### Finding the share of Sr replaced by Ca at which Sr3V2O7 (I4/mmm) reaches a target mean nearest-neighbour distance

Our aim is to find the share of Sr replaced by Ca at which Sr3V2O7 (I4/mmm) has a mean nearest-neighbour distance of 2.040 Å, within 0.003 Å. To this end we carry out a series of PET-OMAD-S calculations in UPET. In answering this, we are restricted to the settings at which a run can be made, namely 0, 33.3, 50, 83.3 and 100 %.

The search opens with a run at 0 %, which gives 2.070 Å. The first run was made at one end of the range of settings, and its value came out too high. Only settings on one side of it are left to try, so we turn next to 50 %, which gives 2.038 Å. That falls within the tolerance, so no further runs are needed, and the search is complete after two runs.